At which biaxial strain in the (001) plane does the in-plane stress of In4P3N (P-43m) reach 1.3 GPa, within 0.1 GPa? Calculations with GFN1-xTB in tblite answer this. The search is limited to the settings -1.6, -0.8, +0.8 and +1.6 %, since runs are possible there and nowhere else.

At -1.6 %, the first value is -1.3 GPa. The current result is too low, and more stretching needs more tensile stress. The search therefore continues with -0.8 %, which gives -0.6 GPa.

A straight line through the last two points crosses the target at about +1.37 %. Of the available settings, +1.6 % is nearest. It gives 1.3 GPa. This is within the tolerance. The search is complete.

The following table gives each run in sequence, from first to last.

```
strain (%)	in-plane stress (GPa)
-1.6	-1.3
-0.8	-0.6
1.6	1.3
```